# Matching a required volume per atom within crystals with the cubic perovskite structure that contain fluorine

Which of 8 crystals with the cubic perovskite structure that contain fluorine has a volume per atom of 11.93 Å³, within 0.40 Å³? We calculate the volume per atom one candidate at a time with PBE in the unnamed code.

For all candidates, the mean atomic mass is available beforehand:

<table>
<tr><th>candidate</th><th>mean atomic mass (u)</th></tr>
<tr><td>MoBrF3</td><td>46.6</td></tr>
<tr><td>RbGeF3</td><td>43.0</td></tr>
<tr><td>KSbF3</td><td>43.6</td></tr>
<tr><td>SnBiF3</td><td>76.9</td></tr>
<tr><td>TlPbF3</td><td>93.7</td></tr>
<tr><td>BaAgF3</td><td>60.4</td></tr>
<tr><td>CaLiF3</td><td>20.8</td></tr>
<tr><td>NaHgF3</td><td>56.1</td></tr>
</table>

Earlier results for crystals with the cubic perovskite structure that contain fluorine show that a higher mean atomic mass mostly goes with a larger volume per atom, which guides the choice of candidates.

For KSbF3, the first candidate, the volume per atom comes out as 21.20 Å³. The value is too high. Next comes CaLiF3, with a lower mean atomic mass of 20.8 u, giving 10.64 Å³. This is too low, so a crystal with a higher mean atomic mass follows: RbGeF3, with 43.0 u. It gives 18.11 Å³. No remaining candidate has a mean atomic mass in the expected range of 20.8 u to 43.0 u, a range that follows from the results and the search rule together. The search therefore stops after three runs. The closest result is 10.64 Å³, for CaLiF3.